Searching crystals of space group R3 for a given lattice parameter a

The question is which of 10 crystals of space group R3 has a lattice parameter a of 6.930 Å, within 0.060 Å. To answer it, the lattice parameter a is calculated with PBE+D3(BJ) in the unnamed code, one candidate after the other.

The candidates and their known values of the mean atomic mass are given below.

| candidate | mean atomic mass (u) |
|---|---|
| Ti2Br3Cl3 | 55.2 |
| Sc2I3Br3 | 88.8 |
| SnSb2O6 | 50.9 |
| Cr2SiGeTe6 | 97.0 |
| Sc2Br3F3 | 48.3 |
| TiCrI6 | 107.7 |
| Pt3Se4S2 | 107.2 |
| Sc2Br3Cl3 | 54.5 |
| ZnCdSn2O6 | 51.1 |
| Mg2SiSnO6 | 29.1 |

The choice here is guided by earlier results for crystals of space group R3: a higher mean atomic mass mostly comes with a larger lattice parameter a.

1. The first candidate is Mg2SiSnO6, and its lattice parameter a comes out as 5.054 Å.
2. The result lies below the target. The next candidate therefore has a higher mean atomic mass: TiCrI6, at 107.7 u, which gives 6.876 Å.

The result is close enough to 6.930 Å, so this crystal is the one the search was looking for.